Which value of the biaxial strain in the (0001) plane gives AlN (wurtzite) the wanted band gap

This section finds the biaxial strain in the (0001) plane that gives AlN (wurtzite) a band gap of 4.38 eV, within 0.02 eV. All runs used PBEsol+D3(BJ) as implemented in Quantum ESPRESSO 7.5. Only -2.4, -1.6, -0.8 and 0 % are available as settings for the runs.

We started at 0 %. This gives 4.22 eV.

The result of the first run was too low. That run used a setting at the end of the range, so only one side was left to search. With -0.8 %, the value was 4.38 eV. This lies within the tolerance, which ends the search after two runs.